**The density of TiGe3O8 (C2/m) as the biaxial strain in the (010) plane is varied**

Our question concerns TiGe3O8 (C2/m): what biaxial strain in the (010) plane brings its density to 5.71 g/cm³, give or take 0.01 g/cm³? To find out, we run rigid-ion Morse calculations in LAMMPS. Only -1, 0, +1 and +2 % are available as settings for the runs, and any answer must be chosen from among them.

Our first run is at 0 %, and it comes out at 5.64 g/cm³. Since the value is too low and stretching a crystal usually lowers its density, there is no need to test settings on the other side. The next run, at -1 %, produces 5.72 g/cm³. The result is within the accepted tolerance, so we can stop. An interpolation between the runs places the exact value of 5.71 g/cm³ at about -0.88 %.